The aim was to find the biaxial strain in its plane at which Bi2Se3 (single layer) attained an electron affinity of 5.706 eV within 0.020 eV. Calculations were performed with PBE in CP2K 2026.2. Only the settings 0, +1, +2 and +3 % were available for the calculations.

We started at 0 % and obtained 5.329 eV. An extreme setting was used first, and its result was too low. This left settings on one side only. Of these, +1 % was calculated next, with a result of 5.465 eV.

A straight line through the last two runs reached the target at about +2.8 %. The nearest available setting, +3 %, gave 5.716 eV. The result was accordingly accepted as matching the target of 5.706 eV, and the search was stopped.